### Finding the pressure at which NbN (WC type) attains a chosen mean nearest-neighbour distance

Using PBEsol in VASP, I searched for the pressure at which the calculated mean nearest-neighbour distance of NbN (WC type) equals 2.207 Å to within 0.001 Å. Calculations can be carried out only at the following settings: 0, 4, 8 and 12 GPa.

My first run used 0 GPa and gave a value of 2.215 Å.

Given that pressure usually brings the atoms closer together, and that the value so far was too high, the appropriate next setting was 4 GPa. At this setting I found 2.207 Å.

This lies within the tolerance around the target of 2.207 Å, so I ended the search after two runs.